## Finding the pressure that gives Fe2Ni (I4/mmm) the wanted lattice parameter a

For Fe2Ni (I4/mmm), I look for the pressure that brings the lattice parameter a to 2.4466 Å, with a tolerance of 0.0010 Å. Each run is a WC calculation in SIESTA. The settings at which I am able to carry out runs are 0, 1.5, 3 and 4.5 GPa.

At 4.5 GPa the calculation gives 2.4310 Å. My result is too low at this point. Since pressure usually shortens the lattice parameters, the next setting should be 3 GPa. It gives 2.4391 Å. From the last two runs, a straight line suggests about 1.6 GPa. I take 1.5 GPa, the nearest available setting, which gives 2.4469 Å. This result lies within the tolerance of the target value, so no further run is needed.